Sought: the share of S replaced by Se that gives GeS (R3m) a lattice parameter c of 10.54 Å ± 0.02 Å. Method: rVV10. Program: VASP 6.6.1. Calculations are available only at 0, 25, 50, 75 and 100 %.

The first run, at 50 %, gives 10.48 Å.

The result lies below the target. To find out which way the value moves, a run at 75 % is made, giving 10.54 Å. The deviation from the target 10.54 Å is within the tolerance, so the search stops here.